The aim is a crystal among 11 crystals of three elements whose mean nearest-neighbour distance is 3.0628 Å, within 0.0400 Å. The mean nearest-neighbour distance is obtained with r2SCAN in VASP for one candidate after another.

Known values of the mean atomic mass for all candidates are given below.

```
candidate  structure  mean atomic mass (u)
Rb6Br5Cl        C2/m                 78.98
TiWN2           Imm2                 64.93
AlGeP           P3m1                 43.53
NbRu6Mo       P4/mmm                 99.41
NiRuSi4         R-3m                 45.35
Zr2Al2O7        C2/m                 31.67
Ag3SnP7       P2_1/m                 59.92
Au3AsS4        I-42m                 99.26
Cu2Au3Sn          P1                139.45
CsMgBr3         R-3m                 79.39
SnPb3Se4        C2/m                132.02
```

For crystals of three elements, earlier results link the mean atomic mass to the mean nearest-neighbour distance: where the mean atomic mass is higher, the mean nearest-neighbour distance is mostly larger. The choice of candidates follows this. Zr2Al2O7 comes first and gives a mean nearest-neighbour distance of 1.8090 Å. The result falls short of the target. SnPb3Se4, whose mean atomic mass is higher at 132.02 u, follows and gives 3.0467 Å. This crystal meets the target of 3.0628 Å, so the search stops here.